## Choosing the strain along [001] under uniaxial stress to tune the maximum zone-centre phonon frequency without LO shift of Na4LiBr5 (I4/mmm)

Using the unnamed code and PBE, we sought the strain along [001] under uniaxial stress at which the maximum zone-centre phonon frequency without LO shift of Na4LiBr5 (I4/mmm) comes to 218 cm⁻¹, with a tolerance of 1 cm⁻¹. The calculations are limited to -1, -0.5, 0, +0.5 and +1 %.

At -0.5 %, the starting value is 234 cm⁻¹. That is too high, and one run does not show which way to go, so a second run follows at 0 %. It gives 228 cm⁻¹. A straight line through the last two runs reaches the target near +0.83 %. The nearest available setting, +1 %, gives 218 cm⁻¹. The target, 218 cm⁻¹, is met within tolerance, and the search ends.